## Determination of the pressure that gives K3IO (Pm-3m) a specified band gap

At which pressure does the band gap of K3IO (Pm-3m) come to 1.269 eV, within 0.020 eV? Calculations with PBEsol, performed in FLEUR, are used to answer this. Calculations are available only at the following settings: 0, 2, 4 and 6 GPa.

At 0 GPa, the initial run gives 1.092 eV.
The first run, at the extreme setting, fell short of the target. The search is thus confined to one side, and the next run, at 4 GPa, gives 1.403 eV.
From a straight line through the previous two points, the target should be reached at roughly 2.3 GPa. The next run, at 2 GPa, gives 1.261 eV.
This is within the tolerance of the target, and the search ends.